The task is to find a crystal among 9 crystals of space group Amm2 whose effective electron mass is 0.542 mₑ. A deviation of 0.020 mₑ is allowed. We calculate one candidate after another with SCAN in VASP 6.6.1. The atomic positions and cells had already been relaxed with r2SCAN.

Previous calculations provide the band gap for all candidates. They are listed in the following table.

\begin{tabular}{lr}
\hline
candidate & band gap (eV) \\
\hline
ZrHfSi2O8 & 3.50 \\
SrTi2SnO6 & 2.09 \\
Ca8Bi3AsO2 & 1.19 \\
Zr3SiO8 & 3.98 \\
SnAs2H5CI3 & 0.89 \\
ZrSiGe2O6 & 2.95 \\
YSc2In2N5 & 1.00 \\
Hf3SnO8 & 3.57 \\
Zr3GeO8 & 3.25 \\
\hline
\end{tabular}

Earlier results for crystals of space group Amm2 show a trend. Those with a larger band gap mostly have a larger effective electron mass. We use this to choose the next candidate.

1. ZrHfSi2O8 is calculated first. Its effective electron mass is 0.406 mₑ.
2. The last result is too low. We therefore try Zr3SiO8, whose band gap of 3.98 eV is larger. This gives 1.319 mₑ.
3. A linear estimate from the last two results points to a band gap near 3.57 eV. The closest remaining candidate is Hf3SnO8 (3.57 eV). The result is 0.540 mₑ.

This is the crystal we were looking for. The search stops here.